Determination of the pressure that yields a target minimum direct gap in Cu2O (Pn-3m)

For Cu2O (Pn-3m), the pressure is sought at which the minimum direct gap comes to 0.930 eV, with a tolerance of 0.010 eV. The runs are r2SCAN calculations performed in VASP 6.6.1. Only the settings 0, 5, 10, 15 and 20 GPa are accessible to the calculations.

The first run, at 0 GPa, gives 0.767 eV. The search began at an extreme of the available settings. The value obtained there was too low, which leaves only settings on one side. Of these, 5 GPa is taken next and gives 0.855 eV. A straight line through the last two runs reaches the target at about 9.3 GPa. The nearest available setting, 10 GPa, gives 0.935 eV. The target, 0.930 eV, is thus reached within the tolerance after three runs.